## ZnTe (wurtzite): finding the right share of Te replaced by S for a target lattice parameter a

So for ZnTe (wurtzite), we're looking for the share of Te replaced by S where the lattice parameter a comes out at 3.850 Å, within 0.030 Å. The runs are HSE06, done in VASP 6.6.1. Runs are possible at 0, 16.7, 66.7, 83.3 and 100 %. That's the full list.

First run: 83.3 %. Result: 3.915 Å. The value is too high. To see which way it moves, we need a second run. At 66.7 % it's 3.992 Å. The straight line through the last two results reaches the target near 97 %. So next is 100 %, the closest we have. That gives 3.830 Å. That is inside the tolerance. We end the search after three runs.